# The pressure at which Cd3Te2Se (P3m1) has the wanted band gap

Which pressure puts the band gap of Cd3Te2Se (P3m1) at 1.205 eV, within 0.005 eV? Calculations with HSE06@PBE in GPAW settle it. Geometries come from an earlier relaxation with LDA. Runs are only available at 0, 1.5, 3, 4.5 and 6 GPa.

I started at 0 GPa and got 1.074 eV. The value from the first run, at the edge of the available settings, is too low. That leaves one direction only, and 1.5 GPa gives 1.121 eV. A linear estimate from the last two runs points to about 4.2 GPa, so I ran the nearest setting, 4.5 GPa: 1.192 eV. That moved the right way but too little. At 6 GPa I get 1.216 eV. So the search ends without a match. Between neighbouring settings 4.5 GPa and 6 GPa the result passes 1.205 eV, but neither is close enough. Best is 6 GPa, giving 1.216 eV. Interpolating linearly, 1.205 eV would be reached at about 5.3 GPa.